At what biaxial strain in the (0001) plane does the band gap of LiAlO2 (R-3m) reach 9.47 eV, within 0.07 eV? Calculations with G0W0@PBEsol in VASP 6.6.1 answer this. The geometries come from an earlier relaxation with PBEsol. The choice of setting is limited to -2.4, -1.2, 0, +1.2 and +2.4 %.

The first run, at -2.4 %, gives 9.89 eV. The value from the first run is too high. That run used an extreme setting, so every remaining setting lies on one side. We try -1.2 % next and get 9.64 eV.

Assuming a straight line through the last two runs, the target falls at about -0.4 %. The nearest setting, 0 %, gives 9.29 eV. -1.2 % and 0 % are neighbours, and the target of 9.47 eV falls between their results. Neither is close enough. The better of the two is -1.2 %, at 9.64 eV. Between them, a straight line crosses 9.47 eV at about -0.6 %.